The aim is to find, among 8 crystals that contain scandium, a crystal whose band gap equals 1.177 eV to within 0.100 eV. Candidates are evaluated successively by PBE calculations with VASP 6.6.1. For each candidate, the volume per atom has been determined in earlier calculations. These values are collected below.

```
candidate,structure,volume per atom (Å³)
ScInO3,R3c,12.63
YScAl2Ga4N8,I-4m2,12.61
LaSc2SbO6,R32,13.36
Sc2PN,P4/mmm,15.33
Sc2PI3,P4/mmm,30.34
ScNbSi4,Amm2,15.79
Y4MgScOs2,R-3m,22.42
ScAlO3,I4/mcm,9.62
```

The choice of the next candidate is informed by earlier results for crystals that contain scandium, in which the band gap tends to be smaller where the volume per atom is larger. Calculation of the band gap of ScInO3, the first candidate, gives 2.693 eV. The value lies above the target. The next candidate, Y4MgScOs2, has a larger volume per atom of 22.42 Å³ and gives 0.000 eV. A straight line through the last two results places the target at a volume per atom of about 18.14 Å³. Among the remaining candidates, ScNbSi4 (15.79 Å³) comes closest and gives 0.000 eV. The value lies below the target. The next candidate, LaSc2SbO6, has a smaller volume per atom of 13.36 Å³ and gives 1.179 eV. Its result meets the target of 1.177 eV, so this is the crystal that was looked for.